### Screening films with (100) faces for a target work function

Goal: find one of 11 films with (100) faces with a work function of 3.78 eV, within 0.05 eV. Candidates are calculated one by one with PBEsol in VASP. The following table gives the known mean nearest-neighbour distance of the candidates. All values are from earlier calculations.

| candidate | crystal structure | film | mean nearest-neighbour distance (Å) |
|---|---|---|---|
| Ni2Pd(100) | Immm | 5.2 Å | 2.4451 |
| SrAl4(100) | I4/mmm | 4.4 Å | 2.8095 |
| NbS2(100) | rutile | 12.0 Å | 2.3665 |
| Al3Ni2Si(100) | – | 13 Å, Si at the surface | 2.4749 |
| Sc2AlIn2N5(100) | C2/m | 9.1 Å | 2.1116 |
| NbVN2(100) | Imm2 | 8.5 Å | 2.0518 |
| In4NiAg(100) | I422 | 10.0 Å | 2.6547 |
| ZrTiSi2(100) | – | 7 Å, Ti at the surface | 2.4881 |
| GdAl3Cu(100) | I4mm | 8.3 Å | 2.5457 |
| Co4Ni(100) | C2/m | 10.6 Å | 2.3916 |
| WMoN2(100) | Imm2 | 8.5 Å | 2.1086 |

Earlier results for films with (100) faces show that those with a larger mean nearest-neighbour distance mostly have a smaller work function. This guides the choice.

We start with Co4Ni(100). It gives 4.63 eV. Above the target, so we move to a larger mean nearest-neighbour distance. SrAl4(100) has 2.8095 Å and gives 3.79 eV. This is the one that was looked for. The search stops after two runs.